Using PBEsol in VASP, the volume per atom of HfRuSn2O6 (P4/mmm) is calculated at several values of the pressure until it comes to 12.84 Å³, within 0.04 Å³. Only the following settings can be run: 0, 4, 8 and 16 GPa.

At 4 GPa the result is 12.57 Å³. The value so far is too low. Since pressure lowers the volume per atom, the next setting should lie on the side that corrects this, so the next run uses 0 GPa. It gives 12.82 Å³. The result falls within the tolerance. No further runs are needed.